The aim is the pressure at which the mean nearest-neighbour distance of ZrRuSi (P-62m) comes to 2.5673 Å, within 0.0020 Å. The runs use MACE-MPA-0 in MACE. No setting other than 0, 3, 6 and 12 GPa can be run.

The search starts at 0 GPa, which gives 2.5909 Å.

So far the result is too high. Because pressure usually brings the atoms closer together, the search moves to 6 GPa. The result there is 2.5676 Å.

The value falls within the tolerance, and no further runs are needed.